## Biaxial strain in the (001) plane required for a target volume per atom in LaAl2BiO6 (P4_2/mcm)

For LaAl2BiO6 (P4_2/mcm), the biaxial strain in the (001) plane giving a volume per atom of 10.541 Å³, within 0.020 Å³, was sought. The runs used r2SCAN in VASP. Runs were available for -3, -2, -1 and 0 %, and only for these.

The first run, at 0 %, gave 10.794 Å³. The value so far was too high. Because stretching a crystal usually gives it more volume, the next run used -2 %, which gave 10.551 Å³. Since this met the target within the tolerance, the search was complete after two runs.